The task is to pick, from 10 crystals of space group P-3m1, one with a formation energy of -0.6681 eV/atom, allowing 0.0300 eV/atom either way. The formation energy of each candidate is calculated with LDA in Quantum ESPRESSO, one at a time. The following table gives, for each candidate, the mean nearest-neighbour distance found in earlier calculations.

| candidate | mean nearest-neighbour distance (Å) |
|---|---|
| SrGa2H2 | 1.8497 |
| InAg2Au | 2.8352 |
| In3Pd2 | 2.7079 |
| TaCrWC | 2.2514 |
| TaMo2 | 2.7135 |
| SrAl2H2 | 1.8969 |
| SrIn2H2 | 2.0466 |
| ScInCu2O4 | 1.8759 |
| Sn3C | 2.5222 |
| CrMoP2 | 2.3276 |

Among crystals of space group P-3m1, earlier results show that the formation energy is mostly higher when the mean nearest-neighbour distance is larger. This guided which candidate we tried.

We begin the search with TaMo2 and obtain a formation energy of -0.1254 eV/atom. That is too high. The next candidate should have a smaller mean nearest-neighbour distance, so we choose CrMoP2, with 2.3276 Å, and obtain -0.6692 eV/atom. This is the crystal we were looking for, so the search ends here after two runs.